## Matching a wanted band gap within crystals that contain cadmium

Among 11 crystals that contain cadmium, one is sought whose band gap is 1.70 eV within 0.07 eV. Calculations with SCAN in GPAW 26.7.0 are run on one candidate after another. The crystal structures were relaxed beforehand with PBE.

The table below gives the mean atomic mass of each candidate, which is known beforehand.

```json
[
  {"candidate": "CdS", "structure": "zinc blende", "mean atomic mass (u)": 72},
  {"candidate": "BaCd2Sb2", "structure": "P-3m1", "mean atomic mass (u)": 121},
  {"candidate": "BaCdCl2F2", "structure": "R-3m", "mean atomic mass (u)": 60},
  {"candidate": "CdHgSbCl", "structure": "P3m1", "mean atomic mass (u)": 118},
  {"candidate": "Al5Cd", "structure": "P2/m", "mean atomic mass (u)": 41},
  {"candidate": "CrCdTe2", "structure": "R3m", "mean atomic mass (u)": 105},
  {"candidate": "Cd2TeSe", "structure": "R3m", "mean atomic mass (u)": 108},
  {"candidate": "MgZn2CdSe4", "structure": "P-42m", "mean atomic mass (u)": 73},
  {"candidate": "ZnCd3Se4", "structure": "P-43m", "mean atomic mass (u)": 90},
  {"candidate": "MgCdSe2", "structure": "R3m", "mean atomic mass (u)": 74},
  {"candidate": "BeCd3Se2S2", "structure": "P3m1", "mean atomic mass (u)": 71}
]
```

The choice is guided by earlier results for crystals that contain cadmium. There, crystals with a higher mean atomic mass mostly had a smaller band gap.

1. First up is Cd2TeSe, with a band gap of 0.46 eV.
2. The value falls short, so we pick MgCdSe2, with a lower mean atomic mass of 74 u. Its result is 1.70 eV.

At 1.70 eV, MgCdSe2 meets the target.